We want to know at what pressure the minimum direct gap of Y8Te3SO8 (P4/mmm) comes to 2.16 eV, give or take 0.01 eV. To find out, we run rSCAN in VASP 6.6.1. Structure relaxation was done beforehand, using PBEsol. You can pick from 0, 2, 4 and 8 GPa, and no other settings are possible for the runs.

Our starting point is 0 GPa, with a result of 2.10 eV. The first run, at the outermost setting, gave a value that is too low. With that, the search can only move in one direction. Next comes 4 GPa, with a result of 2.16 eV. The result lies within the tolerance, which completes the search.